### Finding the share of Si replaced by Ge that gives SiPbC2 (P3m1) the band gap I want

To find the share of Si replaced by Ge at which SiPbC2 (P3m1) has a band gap of 0.97 eV (within 0.02 eV), I ran a series of PBE calculations with CP2K. Only 0, 33.3, 66.7 and 100 % are available as settings for the runs.

Starting at 100 %, the calculation yields 0.41 eV.

The first run used the setting at the very end of the range, and its result was too low, so the search continued with the settings on the only side left, beginning with 33.3 %. It gave 0.98 eV. That falls within the tolerance, so no further runs are needed.